Finding the biaxial strain in the (001) plane at which YSc4InN6 (C2/m) reaches a target density

Calculations with r2SCAN in VASP are used to determine the biaxial strain in the (001) plane at which the density of YSc4InN6 (C2/m) equals 5.133 g/cm³, within a tolerance of 0.010 g/cm³. The setup permits calculations at 0, +0.8, +1.6 and +2.4 %, and no other values can be chosen.

We begin at 0 % and obtain 5.295 g/cm³. The value obtained so far is too high. Since stretching a crystal usually lowers its density, the next run uses +0.8 %, which gives 5.230 g/cm³.

The value moved toward the target without reaching it. Continuing in the same direction, +1.6 % gives 5.167 g/cm³. The last two runs suggest, by a linear estimate, a setting of about +2.03 %. The closest one available is +2.4 %, and it yields 5.106 g/cm³. The search ends without a setting that meets the tolerance. Between the neighbouring settings +1.6 % and +2.4 % the result passes the target of 5.133 g/cm³, yet both results lie outside the tolerance. The best available is +2.4 %, which gives 5.106 g/cm³, and a straight-line estimate puts the target at about +2.05 %.

The following table records each of the preceding runs, arranged in the order in which they were made.

```
strain (%)	density (g/cm³)
0	5.295
0.8	5.230
1.6	5.167
2.4	5.106
```